The search covers 10 crystals with the antifluorite structure, with a minimum direct gap of 3.281 eV, within 0.050 eV, as the aim. One candidate at a time is calculated with PBEsol in FLEUR MaX-R8.1. The calculations start from structures relaxed earlier with r2SCAN. Already known for each candidate is the mean atomic mass, listed as follows.

```
candidate,mean atomic mass (u)
Rb2S,68
Rb2Te,100
K2Se,52
Li2Se,31
Na2Se,42
K2S,37
Rb2Se,83
K2O,31
K2Te,69
Li2O,10
```

Since earlier results for crystals with the antifluorite structure mostly pair a higher mean atomic mass with a smaller minimum direct gap, the search is steered accordingly. First, K2Se is calculated, giving 2.186 eV. The result is too low, which points to a lower mean atomic mass. The next candidate is therefore Li2Se, with a mean atomic mass of 31 u, and it gives 3.299 eV. This crystal is therefore the one sought, found after two runs.